We calculate the mean nearest-neighbour distance of HfSiO4 (F-43m) with PBEsol in the unnamed plane-wave code at several values of the strain along [111] under uniaxial stress until it equals 1.668 Å within 0.001 Å. The search is restricted to the settings -3.6, -2.4, -1.2 and 0 %.

First, at 0 %, the result is 1.676 Å.

Because stretching a crystal usually moves its atoms apart, a value that is too high calls for -2.4 %. Result: 1.670 Å.

Drawing a straight line through the last two results gives roughly -3.2 %. The closest setting, -3.6 %, yields 1.668 Å.

-3.6 % meets the target with 1.668 Å. Total: three runs.

Here are the runs in the order they were carried out.

```
strain (%),mean nearest-neighbour distance (Å)
0,1.676
-2.4,1.670
-3.6,1.668
```